Calculations with WC in PySCF, one candidate at a time, look for a band gap of 0.38 eV within 0.06 eV among 9 crystals of space group P-4m2. Prior structure relaxation: PBEsol. Candidates and their known mean atomic mass:

| candidate | mean atomic mass (u) |
|---|---|
| InBN2 | 38.4 |
| Al2AsP | 40.0 |
| ScInN2 | 46.9 |
| Si3Ge | 39.2 |
| Ba3Hf3Al2 | 125.2 |
| TaNbRu2Sb2 | 119.9 |
| ScAlN2 | 25.0 |
| GaInN2 | 53.1 |
| ScGaN2 | 35.7 |

Earlier results for crystals of space group P-4m2 show that a higher mean atomic mass mostly goes with a smaller band gap. This guides the choice of candidates.

ScGaN2 first. Its band gap comes out as 1.86 eV.

Above the target, so a higher mean atomic mass is tried next. TaNbRu2Sb2, at 119.9 u, gives 0.35 eV.

This crystal is the one looked for, and the search ends here.